For ZrHfMo4N6 (R3), the biaxial strain in the (0001) plane is sought at which the strain normal to the plane equals 1.0 % to within 0.1 %. The runs were made in UPET 0.3.1 with PET-OMat-S. The choice of setting is confined to -1.6, -0.8, +0.8 and +1.6 %, as runs cannot be performed anywhere else.

A first run was made at +1.6 %, giving -1.1 %. With the value so far being too low, the search is moved towards -0.8 %, because a crystal that is stretched in a plane usually gets thinner across it. This run gives 0.5 %.

According to a straight line through the last two points, the target lies at about -1.55 %. A run at the nearest setting, -1.6 %, yielded 1.0 %. As the target is reached within the tolerance, the search is stopped. Three runs were made in all.